# Control of lattice parameter c in Ni4SiGe (P-6m2) by pressure

In this example, runs with PBEsol in VASP are made at different settings of pressure until the lattice parameter c of Ni4SiGe (P-6m2) lies within 0.003 Å of 4.923 Å. The setting can take only the values 0, 2.5, 5 and 7.5 GPa, and each run uses one of these.

We begin at 0 GPa, which yields 4.968 Å. So far the value is too high. It is known that pressure usually shortens the lattice parameters. The search therefore moves to 5 GPa, with the result 4.922 Å. Since this value is within the tolerance, no further run is needed. In total, the search took two runs.